This search determined the biaxial strain in its plane at which the mean nearest-neighbour distance of SnS2 (single layer) equalled 2.584 Å within 0.001 Å, using LDA in VASP. Only the settings 0, +0.75, +1.5 and +3 % were open to calculation.

A first calculation at 0 % yielded 2.555 Å. The result up to this point was too low. Because stretching a crystal usually moves its atoms apart, the setting was changed to +1.5 %. This gave 2.569 Å. A linear estimate from the last two runs gave about +3.11 %, and the calculation was therefore made at +3 %, the nearest setting, yielding 2.584 Å. The target of 2.584 Å was thereby met within the tolerance, and the search ended after three runs.